Which of 11 crystals that contain aluminium had a minimum direct gap of 2.0 eV, to within 0.1 eV, was determined by calculating one candidate at a time with LDA in CP2K.

Values of the volume per atom, taken from earlier calculations, were available for all candidates and are listed below.

| candidate | volume per atom (Å³) |
|---|---|
| YScAlN3 (Imm2) | 11.154 |
| MgAlGa3CdO8 (R3m) | 10.577 |
| AlInB2N4 (P3m1) | 9.043 |
| ScAlCu2O4 (P2/m) | 10.920 |
| ScAlAs2 (P3m1) | 24.712 |
| YAl2Ga2InAs6 (Cm) | 24.611 |
| YScAlN3 (I4mm) | 11.367 |
| ScAl3N4 (P3m1) | 11.040 |
| AlBN2 (P-3m1) | 11.820 |
| ScAl3O6 (R-3) | 9.537 |
| Al2GaB3As6 (P3m1) | 17.567 |

Since earlier results for crystals that contain aluminium had mostly paired a larger volume per atom with a smaller minimum direct gap, this relation was used to pick the next candidate.

Calculation began with Al2GaB3As6, whose minimum direct gap came out at 0.2 eV. This was too low, so a crystal with a smaller volume per atom came next: ScAlCu2O4, with 10.920 Å³. It gave 2.0 eV. With this result, the crystal that had been sought was found after two runs.